The aim here is to find the biaxial strain in the (0001) plane that gives LiNbO3 (R3c) a minimum direct gap of 4.05 eV, within 0.01 eV. I ran the calculations with r2SCAN in the unnamed code. Runs can be done at -2, -1, 0, +1 and +2 % and at no other setting.

I started at +2 %, which gave 4.02 eV. Starting from the extreme setting gave a result below the target, so there was only one direction left to go. I moved to 0 %, and the result was 4.07 eV. Following a straight line through the last two runs leads to about +0.8 %. The nearest available setting, +1 %, gave 4.05 eV. Since this lies within the tolerance, no further runs were needed. The search took three runs in total.